Among 12 crystals of space group P2/m that contain cobalt, one with a maximum zone-centre phonon frequency without LO shift of 408.76 cm⁻¹ within 10.00 cm⁻¹ is sought. MACE-MPA-0 calculations in MACE treat one candidate at a time.

Each candidate with its known mean atomic mass:

| candidate | mean atomic mass (u) |
|---|---|
| MnFeCoNi | 57 |
| CoCuPt2 | 128 |
| Co5Si3Ge2 | 52 |
| CoNiPdPt | 105 |
| CrCoSn2 | 87 |
| CdCoPt2O4 | 78 |
| Al2Co | 38 |
| Fe7Co | 56 |
| Al2CoNi | 43 |
| CoHgPt2O4 | 89 |
| Co2RhIr | 103 |
| Co3NiTe4 | 93 |

The candidates are crystals of space group P2/m that contain cobalt. Earlier results for crystals of space group P2/m that contain cobalt indicate that a higher mean atomic mass mostly comes with a lower maximum zone-centre phonon frequency without LO shift, and this guides which candidate is tried.

Co3NiTe4 comes first and gives 219.00 cm⁻¹.

This is too low, so a crystal with a lower mean atomic mass is next: Co5Si3Ge2, with 52 u. It gives 393.93 cm⁻¹.

A linear estimate through the last two points gives a mean atomic mass of about 49 u, so Al2CoNi, at 43 u, is next. It yields 348.38 cm⁻¹.

With Al2CoNi, the result moved the wrong way despite its mean atomic mass. Other factors play a part, and the search goes on. The next candidate, Al2Co, has a lower mean atomic mass of 38 u and gives 405.26 cm⁻¹.

This crystal is the one that was looked for. No further candidates are checked.